# Si5Ge (P3m1): mean nearest-neighbour distance controlled by pressure

For Si5Ge (P3m1), the pressure is sought at which the mean nearest-neighbour distance equals 2.3313 Å within 0.0010 Å. All runs use PET-OMAD-S in UPET. Calculations are available only at the following settings: 0, 1, 2 and 3 GPa.

The search begins at 0 GPa, with a result of 2.3573 Å. Given that pressure usually brings the atoms closer together, and that the present result is too high, the search continues with 2 GPa. The value there is 2.3399 Å.

On a straight line through the previous two results the target falls at about 3.0 GPa. Running at 3 GPa, the nearest setting, gives 2.3319 Å. Here the result is close enough to 2.3313 Å to fall within the tolerance, which ends the search.